## Dependence of the volume per atom of PbSb2O6 (P-31m) on pressure

For PbSb2O6 (P-31m), the pressure was sought at which the volume per atom equalled 14.880 Å³ to within 0.050 Å³. The volume per atom was calculated with revPBE using GPAW. The calculations were restricted to 0, 1.5, 3, 4.5 and 6 GPa, and no other settings were available.

The initial setting was 1.5 GPa, for which 15.237 Å³ was obtained. The current value was too high, and because pressure lowers the volume per atom, the search turned to the side this implied. At 3 GPa the result was 14.980 Å³. Continuing in the same direction, the next calculation was carried out at 4.5 GPa and gave 14.744 Å³. The search ended without a setting inside the tolerance. Results at the adjacent settings 3 GPa and 4.5 GPa bracketed the target of 14.880 Å³, with 3 GPa the closer at 14.980 Å³. Interpolating linearly, the target would have been reached at roughly 3.6 GPa.